**Selection by band gap from crystals of space group Cm that contain oxygen**

For 9 crystals of space group Cm that contain oxygen I look for a band gap of 1.047 eV, allowing 0.100 eV. The band gap is calculated in GPAW 26.7.0 with local orbitals with PBE, one candidate after another. For every candidate I already have the mean atomic mass, as the following table shows.

| candidate | mean atomic mass (u) |
|---|---|
| Zn4GeSn3O12 | 44.1 |
| Y2SiGeO7 | 35.5 |
| MgIn2Cd2SiO8 | 45.3 |
| HfTiO4 | 48.4 |
| IrRuW2O10 | 58.6 |
| Mg2In2CdSiO8 | 39.1 |
| Zn4Ge3SnO12 | 39.5 |
| SiO2 | 20.0 |
| SiGeN2O | 28.9 |

I choose candidates with the help of earlier results for crystals of space group Cm that contain oxygen: in these, the mean atomic mass and the band gap mostly move in opposite directions, so a higher mean atomic mass points to a smaller band gap.

1. The first candidate is Y2SiGeO7, and its band gap comes out as 4.382 eV.
2. That is too high, so I turn to a crystal with a higher mean atomic mass: IrRuW2O10, whose mean atomic mass is 58.6 u. It gives 0.000 eV.
3. The value falls short of the target. Next comes MgIn2Cd2SiO8, with a lower mean atomic mass of 45.3 u, and it gives 1.012 eV.

So this is the crystal the search was meant to find.